Which biaxial strain in the (001) plane gives SiGeSn2 (P-4m2) a volume per atom of 28.43 Å³, to within 0.03 Å³? This is determined by calculations with PBE+D3 in CP2K. Runs are possible at -1.5, -1, -0.5 and 0 % only.

The first run, at -1.5 %, gives 28.27 Å³. Because stretching a crystal usually gives it more volume, a value that is too low calls for a move toward -0.5 %. That run gives 28.62 Å³. A straight line through the last two runs reaches the target at about -1.04 %. The nearest available setting is -1 %, which gives 28.45 Å³. That meets the target of 28.43 Å³. Search complete.